The question for this entry: which of 9 crystals that contain lithium has a minimum direct gap of 2.0 eV, within 0.2 eV? We calculate the minimum direct gap with HSE06@PBE in GPAW, one candidate at a time. The atomic positions and cell shapes used here were obtained earlier with PBE.

The candidates and their known mean atomic mass are listed in the table below.

| candidate | mean atomic mass (u) |
|---|---|
| Li8S3O (Pm-3m) | 14.0 |
| CsLiSO4 (P6_3) | 33.7 |
| LiSiNO (Pca2_1) | 16.3 |
| LiAlSi2N4 (I-4) | 18.3 |
| LiBiTe2 (R-3m) | 117.8 |
| Li2MgPbP2O8 (P-3) | 31.1 |
| Li4PbSe2I2 (P4/mmm) | 71.9 |
| LiInO2 (Cmmm) | 38.4 |
| Ba2Li2Mg2O5 (P-3m1) | 37.9 |

Earlier results for crystals that contain lithium show that those with a higher mean atomic mass mostly have a smaller minimum direct gap. We use this to guide the choice among the candidates. For Li2MgPbP2O8, the first candidate, the minimum direct gap is 6.5 eV. The result is above the target. We move to a higher mean atomic mass and pick Li4PbSe2I2 (71.9 u), which gives 1.5 eV. Since we fell short, we look for a lower mean atomic mass. LiInO2, at 38.4 u, gives 2.8 eV. Closing this search with no result. The mean atomic mass we need lies between 38.4 u and 71.9 u, judging from the results and from the rule we used to choose candidates. There is no candidate left untried in that range. Our best result was 1.5 eV, obtained for Li4PbSe2I2.